Calculations with PET-OMat-S+D3(BJ) in UPET determine the pressure at which the mean nearest-neighbour distance of Li2TaNbO6 (R-3) comes to 1.917 Å, within 0.002 Å. The available settings are limited to 0, 2, 4 and 8 GPa.

Starting at 0 GPa gives a value of 1.966 Å. So far the value was too high. The next setting, 2 GPa, lies on the side indicated by the fact that pressure usually brings the atoms closer together. Its result was 1.952 Å. By a straight line through the two latest values, the target lies at about 7.0 GPa. At 8 GPa, the nearest setting, the result is 1.917 Å. This is within the tolerance. The search ends after three runs.